Calculations with PET-OMat-S in UPET are used to find, among 9 cadmium-doped crystals, one with a substitution energy of 11.8 eV within 0.2 eV. Each calculation treats a single candidate.

Earlier calculations provide the distance to the site's neighbours for all candidates. These values are collected below.

| candidate | crystal structure | defect | mean distance to neighbours (Å) |
|---|---|---|---|
| LiZn3SbO6 | R-3c | Cd-doped, cell of 44 atoms | 2.3481 |
| CsAl3 | I-4m2 | Cd-doped, cell of 24 atoms | 2.7238 |
| MoP2 | Cmc2_1 | Cd-doped, cell of 36 atoms | 2.6656 |
| Ta2O5 | C2/c | Cd-doped, cell of 28 atoms | 2.2268 |
| NiPd5 | P-3m1 | Cd-doped, cell of 24 atoms | 2.8108 |
| AlPt3 | I4/mcm | Cd-doped, cell of 32 atoms | 2.8522 |
| ScBiTeO2 | I4mm | Cd-doped, cell of 25 atoms | 2.4297 |
| In2SnTe | I-42d | Cd-doped, cell of 32 atoms | 2.8708 |
| AlIn4P5 | R3m | Cd-doped, cell of 30 atoms | 2.5591 |

For cadmium-doped crystals, previous calculations indicate that the substitution energy is mostly lower where the distance to the site's neighbours is larger. The candidates are selected on this basis. For Cd-doped ScBiTeO2, the first candidate, the calculation gives 0.1 eV. The value lies below the target. Choosing a smaller distance to the site's neighbours, the next candidate is Cd-doped Ta2O5 at 2.2268 Å, giving 11.8 eV. This crystal is therefore the one sought, and the search ends.